Choosing the biaxial strain in the (0001) plane that gives Ca3LiMgB3N6 (R-3m) a wanted density

This search concerns Ca3LiMgB3N6 (R-3m) and its density. The target is 2.612 g/cm³, with a tolerance of 0.007 g/cm³. The setting to vary is the biaxial strain in the (0001) plane, and the runs use r2SCAN in the unnamed code. Runs can be carried out at 0, +1.2, +2.4 and +3.6 % and at no other settings.

We begin with a run at +3.6 %. This gives 2.521 g/cm³.

The current value is too low. From physics, stretching a crystal usually lowers its density. The search therefore moves to +1.2 %. This run gives 2.608 g/cm³.

The result lies within the tolerance. The search took two runs in total.